The aim was to find the share of Si replaced by Ti at which the mean nearest-neighbour distance of SiO2 (P3_221) reached 1.81 Å, within 0.01 Å. This was answered with PBEsol calculations in Quantum ESPRESSO 7.5. No runs were possible between or beyond the listed settings, which were 0, 33.3, 66.7 and 100 %.

At 33.3 %, the first run gave 1.65 Å. The result fell short of the target, but a single run gave no direction. A second run at 66.7 % gave 1.71 Å. The step had helped but fell short, and a run further on at 100 % gave 1.81 Å. This was close enough to 1.81 Å, and the search was closed after three runs.